Among 11 films with (11-20) faces, which one has a surface energy of 1.04 J/m², to within 0.06 J/m²? Candidates are calculated one after the other with PET-OMAD-S+D3(BJ) in UPET. The mean nearest-neighbour distance of each candidate is known from earlier calculations and is listed below.

```
candidate         crystal structure    film  mean nearest-neighbour distance (Å)
HfSiC2(11-20)                  P3m1   5.0 Å                               1.9353
GaInN2(11-20)                  R-3m   9.5 Å                               2.0575
Al3AsPN(11-20)                 P3m1   7.3 Å                               2.1030
Ga2BSbAs2(11-20)               P3m1   9.7 Å                               2.2568
GaP(11-20)                 wurtzite   5.7 Å                               2.3154
Ga2InAs2P(11-20)               P3m1   4.0 Å                               2.3900
AlGa2As2P(11-20)               P3m1   7.9 Å                               2.3757
ScGaN2(11-20)                  P3m1   6.7 Å                               1.9229
CuScO2(11-20)                  R-3m   8.0 Å                               1.8601
ZnSe(11-20)                wurtzite   6.0 Å                               2.3793
GaInSbAs(11-20)                P3m1  10.7 Å                               2.5211
```

Earlier results for films with (11-20) faces show that those with a larger mean nearest-neighbour distance mostly have a lower surface energy. This relation is used to guide the choice of candidates.

For CuScO2(11-20), the first crystal considered, the calculation gives 1.51 J/m².

The value lies above the target. The search therefore moves to GaInN2(11-20), whose mean nearest-neighbour distance of 2.0575 Å is larger, and obtains 2.14 J/m².

The calculation for GaInN2(11-20) moves the result away from the target. Since this contradicts the rule of thumb, the mean nearest-neighbour distance cannot be the only relevant factor. The search proceeds with the remaining candidates. Since the result exceeds the target, the next candidate should have a larger mean nearest-neighbour distance. Ga2InAs2P(11-20), at 2.3900 Å, is selected and yields 0.76 J/m².

The straight line through the two latest results reaches the target at a mean nearest-neighbour distance near 2.3225 Å. GaP(11-20), whose mean nearest-neighbour distance of 2.3154 Å is the closest among those left, gives 1.13 J/m².

Fitting a straight line to the last two points gives a mean nearest-neighbour distance of roughly 2.3335 Å for the target. Among the candidates left, AlGa2As2P(11-20), with 2.3757 Å, is closest. Its result is 1.02 J/m².

The value agrees with the target of 1.04 J/m² within the tolerance, so this crystal is the one being looked for.